Which of 15 crystals that contain fluorine has a band gap of 6.367 eV, within 0.300 eV? Candidates are calculated one by one, using PBE in GPAW 26.7.0. For each candidate, the formation energy from previous calculations is tabulated below.

| candidate | formation energy (eV/atom) |
|---|---|
| LaLuF6 (P2/m) | -3.99 |
| Ca2MgCdF8 (Pmm2) | -3.31 |
| CaF2 (Pnma) | -3.85 |
| AlInF6 (R-3) | -2.99 |
| CaCdF4 (Pmmn) | -3.03 |
| NaBiBr2F2 (P4mm) | -1.74 |
| MgZnF4 (P-42_1m) | -2.90 |
| VNiF (R3m) | -0.95 |
| MnGa2FeF10 (C2/m) | -2.34 |
| VMoCl2F6 (Fm-3m) | -1.69 |
| VF2 (rutile) | -2.44 |
| K2MgCrF6 (I4/mmm) | -2.86 |
| Mn3O2F4 (Pmn2_1) | -2.04 |
| BaCeO2F2 (R3m) | -3.46 |
| CsKF2 (R-3m) | -2.65 |

Earlier results for crystals that contain fluorine show that those with a higher formation energy mostly have a smaller band gap. This guides the choice of candidates.

First candidate: VNiF, giving a band gap of 0.000 eV. This is below the target, so a crystal with a lower formation energy was chosen next: AlInF6, whose formation energy is -2.99 eV/atom. It gives 5.139 eV. The straight line through the two latest results meets the target at a formation energy of about -3.48 eV/atom. Among the remaining crystals BaCeO2F2, with -3.46 eV/atom, is closest, and its result is 1.867 eV. The result for BaCeO2F2 does not follow the trend with formation energy, so the formation energy is clearly not all that counts. Next comes LaLuF6, chosen for its lower formation energy of -3.99 eV/atom because the last result was too low, and it yields 6.331 eV. This is the crystal sought, and the search ends after four runs.